The aim is to find, among 13 films with (100) faces, one with an ionisation energy of 4.695 eV within 0.090 eV. Candidates are calculated one after the other with LDA in SIESTA 5.4.2. Structural relaxation was done separately, with PBEsol, before these calculations.

For each candidate, the band gap from earlier calculations is given in the table.

```
candidate        crystal structure             film  band gap (eV)
InB2P3(100)                   Imm2            3.4 Å          1.551
Al2InSbAs2(100)               Imm2            4.2 Å          1.466
Si5Ge(100)                   I-4m2  3.9 Å, H-capped          2.049
MgGeN2(100)                 Pna2_1            8.2 Å          1.364
InAlN2(100)                 Pna2_1            8.6 Å          1.114
Si2CN4(100)                   Aea2           11.0 Å          3.579
AlGaInAs3(100)                Imm2            8.2 Å          0.964
MgZnO2(100)                   Pmmn            6.0 Å          1.044
Sc3In2N5(100)                 C2/m           18.6 Å          0.375
Ga5SbP4(100)                 I-4m2            7.9 Å          0.486
SiO2(100)                   Pna2_1           10.2 Å          2.279
Al5As4P(100)                 I-4m2            4.0 Å          1.949
Li3SbO4(100)                I4/mmm           10.4 Å          1.581
```

Since earlier results for films with (100) faces mostly pair a larger band gap with a higher ionisation energy, the candidates are chosen accordingly.

We start with MgGeN2(100), which gives 4.951 eV.

Above the target, the search moves to a smaller band gap and takes InAlN2(100) (1.114 eV). This gives 5.570 eV.

Contrary to the rule of thumb, InAlN2(100) lies further from the target. The band gap alone does not decide the result, and the search goes on. Being above the target, this calls for a smaller band gap. Sc3In2N5(100), at 0.375 eV, gives 3.899 eV.

From a straight line through the two latest results, the target corresponds to a band gap of roughly 0.727 eV. Among the remaining crystals, AlGaInAs3(100) (0.964 eV) is closest. Its result is 5.103 eV.

A linear estimate from the last two results places the target near a band gap of 0.764 eV. The closest remaining candidate is Ga5SbP4(100), at 0.486 eV, with 4.693 eV.

The crystal matches the target value 4.695 eV within the tolerance, which ends the search.